Task: among 12 crystals that contain magnesium, find one with a volume per atom of 32.730 Å³ (tolerance 0.800 Å³). Method: SOGGA, in VASP, one candidate per run.

The table gives the known mean atomic mass of each candidate.

```
candidate      structure  mean atomic mass (u)
MgHgTe2            P-4m2                 120.0
MgBeSe2            P-4m2                  47.8
MgSe         zinc blende                  51.6
Mg2Zn3TeSe4          R3m                  68.8
MgTe         zinc blende                  76.0
MgCdSe2               Cm                  73.7
MgCdO2            P4/nmm                  42.2
CaMgGaAgSe4          I-4                  69.7
Mg3BeSe4           P-43m                  49.7
Mg2GaAgSe4         I-42m                  67.8
MgBi2O6          P-42_1m                  59.8
MgZn2SeS2          I-4m2                  49.7
```

Earlier results for crystals that contain magnesium show that those with a higher mean atomic mass mostly have a larger volume per atom. This guides the choice among the candidates.

First, MgCdO2. Result: 11.383 Å³. The result falls short of the target. Next: MgHgTe2, whose mean atomic mass is higher (120.0 u). Result: 33.606 Å³. Too high, so a crystal with a lower mean atomic mass is next: MgTe, with mean atomic mass 76.0 u. It gives 33.171 Å³. This meets the target of 32.730 Å³, so the search ends with this crystal.